The target is a density of 11.05 g/cm³ for HfCr2WN4 (P3m1), within 0.02 g/cm³. The setting to vary is biaxial strain in the (0001) plane. Each run uses SevenNet-l3i5 in SevenNet 0.13.0. The settings at which a calculation may be performed are restricted to -3, -2, -1 and 0 %.

At -2 %, the first run yields 11.36 g/cm³.

So far the result was too high. It is known that stretching a crystal usually lowers its density. That pointed to 0 % as the next setting. The run gave 11.06 g/cm³.

The target is met within the tolerance. That ends the search after two runs.